# A search through crystals that contain tellurium for a wanted value of band gap

Calculations with PBE0@PBE in GPAW, one candidate at a time, are used to find which of 12 crystals that contain tellurium has a band gap of 1.605 eV, within 0.080 eV. The crystal structures used here had been relaxed beforehand with PBE.

The mean atomic mass is already known for every candidate, as listed below.

```
candidate,structure,mean atomic mass (u)
MgCd3Te4,P3m1,109
Cs2Te3,Cmc2_1,130
Mg4TeS3,Amm2,40
MgZnHgTe3,P3m1,112
Ba4In2Te2S5,P4/mbm,92
Cd4Te3S,P-43m,108
Zn3CdTe2Se2,Cmm2,90
Ge4TeSe3,R3m,82
Zn4TeS3,Amm2,61
Rb2TeCl6,Fm-3m,57
MgZnCd6Hg2Te10,Pm,122
SrTe,rock salt,108
```

Among crystals that contain tellurium, a higher mean atomic mass mostly goes with a smaller band gap, according to earlier results. This helps us choose the next candidate. Our first choice is MgCd3Te4, which gives 2.283 eV. Since the value is too high, we look for a higher mean atomic mass. Cs2Te3, at 130 u, gives 1.596 eV. This crystal meets the requirement, and we stop here after two runs.